The runs below seek the biaxial strain in the (0001) plane at which RbNiCl3 (P6_3/mmc) has a volume per atom of 25.638 Å³, within 0.070 Å³. All of them were carried out with SevenNet-l3i5 in SevenNet. Runs can be carried out at -2.25, -1.5, -0.75 and 0 % and at no other settings.

The search begins at 0 %, where the result is 25.822 Å³. The value so far was too high, and since stretching a crystal usually gives it more volume, the search moved to -0.75 %, which gave 25.495 Å³. No setting met the tolerance. -0.75 % and 0 % are neighbouring settings whose results lie on either side of the target of 25.638 Å³, but neither comes close enough. The closer of the two is -0.75 %, with 25.495 Å³, and a straight line between the two results reaches the target at about -0.42 %.